Calculations with PBE, run in GPAW 26.7.0, are used here to find the thickness of a film with (11-20) faces that brings the density of states near the Fermi level of VN (WC type) to 0.801 states/eV per atom within 0.020 states/eV per atom. The search is confined to 4.1, 5.5, 6.9 and 8.2 Å, as these are the only settings at which runs can be made.

Starting at 6.9 Å, the calculation gives 0.702 states/eV per atom. The value is below the target. With a single point the direction is unclear, so the next run is at 8.2 Å, giving 0.656 states/eV per atom. Moving that way only made things worse. On the other side, at 5.5 Å, the value is 0.810 states/eV per atom. That meets the target within the tolerance, so no further runs are needed.